Which strain along [001] under uniaxial stress gives In3AsPN (Cm) the wanted volume per atom

Runs with PBE in VASP were used to locate the strain along [001] under uniaxial stress at which the volume per atom of In3AsPN (Cm) equals 23.481 Å³ to within 0.008 Å³. Only -0.8, 0, +0.8 and +1.6 % are available as settings for the runs.

The first run is at 0 % and gives 23.378 Å³. So far the value is too low. The next setting follows from the fact that stretching a crystal usually gives it more volume, which points to +1.6 %. Its result is 23.482 Å³. That meets the target within the tolerance, and the search ends there. Between the calculated points, 23.481 Å³ would be hit at about +1.585 %.